At which biaxial strain in the (001) plane does the density of TiGa3 (I4/mmm) come to 6.791 g/cm³, within 0.008 g/cm³? We find out with rev-vdW-DF2 in VASP. Our data set gives results at -0.5, 0, +0.5 and +1 % only.

The search starts at 0 %, with a result of 6.847 g/cm³. Physics points the way here: stretching a crystal usually lowers its density. With the value too high, we pick +1 %. The result is 6.744 g/cm³.

Fit a straight line to the last two points. It predicts the target at about +0.54 %. At +0.5 %, the nearest setting, we obtain 6.794 g/cm³. This lies within the tolerance of the target, so the search ends.